One candidate at a time, rev-vdW-DF2 calculations in VASP are used to find which of 14 point defects in crystals that contain tungsten reaches a change in volume per atom of -1.43 %, to within 0.10 %.

Earlier calculations give the distance to the site's neighbours of all candidates. They are collected in the following table.

| candidate | crystal structure | defect | mean distance to neighbours (Å) |
|---|---|---|---|
| NbWTe2Se2 | P3m1 | 12.5% As | 2.56 |
| W2TeSe2S | P3m1 | 25% Br | 2.73 |
| Nb2WMoS8 | Pmm2 | 25% Bi | 2.67 |
| WMo3Te6Se2 | Pmm2 | Fe-doped, cell of 24 atoms | 2.65 |
| W2Se3S | P3m1 | 25% Fe | 2.40 |
| NbWS4 | P-6m2 | Re-doped, cell of 24 atoms | 2.41 |
| W2Mo2Te3S5 | P3m1 | Bi-doped, cell of 36 atoms | 2.93 |
| NbReW2S8 | Pmm2 | Mo-doped, cell of 24 atoms | 2.42 |
| WMo3Te4S4 | P3m1 | Br-doped, cell of 36 atoms | 2.63 |
| WMoTe3S | P3m1 | 16.7% Sb | 2.85 |
| WMo3Te5Se3 | P3m1 | As-doped, cell of 36 atoms | 2.57 |
| NbWMo2Se8 | P-6m2 | Bi-doped, cell of 36 atoms | 2.89 |
| WMo3Te8 | P-6m2 | As-doped, cell of 36 atoms | 2.54 |
| W2Mo2Se7S | P3m1 | Ta-doped, cell of 36 atoms | 2.58 |

In earlier results for point defects in crystals that contain tungsten, the change in volume per atom is mostly larger where the distance to the site's neighbours is larger. This was taken as a guide for the search among point defects in crystals that contain tungsten.

The search begins with NbWTe2Se2 with 12.5% As, which gives -0.05 %. To bring the value down, Re-doped NbWS4 is calculated (distance to the site's neighbours 2.41 Å, smaller): -1.41 %. The crystal sought is therefore this one. No further candidates were examined.